The aim is to establish, by r2SCAN calculations in VASP, the biaxial strain in the (010) plane at which the volume per atom of Na2CO3 (C2/m) equals 11.49 Å³ to within 0.02 Å³. The settings that can be calculated are -1, 0, +1 and +2 %. Values in between cannot be run.

Starting at 0 %, the value obtained is 11.16 Å³. It is known that stretching a crystal usually gives it more volume. As the present value is too low, the next run uses +1 %, which returns 11.32 Å³. A straight line through the last two runs suggests +2.1 %. The nearest setting that can be used is +2 %, giving 11.49 Å³. That is close enough to the target, and the search stops at this point.